The aim is to find the pressure at which AlH3 (R-3c) has a minimum direct gap of 3.32 eV, to within 0.02 eV. Each run uses PBEsol in Quantum ESPRESSO. Calculations are available only at 0, 5, 10, 15 and 20 GPa.

Starting at 10 GPa, the calculation returns 3.19 eV. The result lies below the target. To learn which way to move, a second run is made at 15 GPa. It gives 3.32 eV. This meets the tolerance. The search is complete.